Which of 10 crystals that contain zinc has a Young's modulus of 83 GPa, within 2 GPa? Young's modulus is calculated for one candidate at a time with PET-OMat-S+D3(BJ) in UPET. The mean nearest-neighbour distance of each candidate is known from earlier calculations:

```
candidate    structure  mean nearest-neighbour distance (Å)
ZnCdAsPS6           P1                                 2.21
ZnCdSe2           P3m1                                 2.51
Zn2HgSe2S         Imm2                                 2.44
Mg4Zn4Te7Se         Pm                                 2.64
Zn2HgTe3          P3m1                                 2.67
Zn4Te2SeS        P-42m                                 2.45
Zn3CdO4          P-4m2                                 2.02
MgZnO2            P3m1                                 1.98
MgZn2Te2Se       I-4m2                                 2.59
MgZn3Be2Se6       P31m                                 2.33
```

Earlier results for crystals that contain zinc show that those with a larger mean nearest-neighbour distance mostly have a lower Young's modulus. This guides the choice of candidates.

MgZn2Te2Se is calculated first. Result: 49 GPa. The result falls short of the target. The next choice, MgZn3Be2Se6, has a smaller mean nearest-neighbour distance of 2.33 Å and gives 77 GPa. Fitting a straight line to the last two points gives a mean nearest-neighbour distance of about 2.27 Å. ZnCdAsPS6, at 2.21 Å, is the nearest match left. It yields 40 GPa. For ZnCdAsPS6, the deviation from the target increased despite the trend in mean nearest-neighbour distance. The rule of thumb does not hold in every case. Since the value is below the target, MgZnO2 is chosen for its smaller mean nearest-neighbour distance (1.98 Å). Result: 119 GPa. A straight line through the last two results puts the target at a mean nearest-neighbour distance of about 2.08 Å. Of the candidates left, Zn3CdO4 comes nearest, at 2.02 Å, and it gives 83 GPa. This crystal fits the search, which ends after five runs.